This search covered 10 crystals that contain aluminium and sought a minimum direct gap of 3.736 eV, within 0.100 eV. Each candidate was calculated individually with r2SCAN+D4 using the unnamed code.

The mean atomic mass, already known for every candidate, is listed in the following table.

| candidate | mean atomic mass (u) |
|---|---|
| GaAlP2 (R3m) | 40 |
| AlBiO3 (R-3) | 57 |
| Mg2AlInO5 (P6_3/mmc) | 30 |
| LiAlO2 (R-3m) | 16 |
| Al2In3Sb5 (I-4m2) | 101 |
| AlInCd2O5 (P6_3/mmc) | 50 |
| Al4BiSbAs2 (R3m) | 74 |
| Al4Se3S (P3m1) | 47 |
| AlAgO2 (R-3m) | 42 |
| GaAlSb2 (Pmn2_1) | 85 |

The selection relied on a trend observed earlier for crystals that contain aluminium: where the mean atomic mass was higher, the minimum direct gap was mostly smaller.

The first candidate was LiAlO2, with a calculated minimum direct gap of 7.705 eV.

Since the value exceeded the target, the next candidate was chosen with a higher mean atomic mass. The calculation for AlBiO3 (57 u) yielded 3.770 eV.

This value fell within the tolerance, so the crystal was accepted and the search was concluded.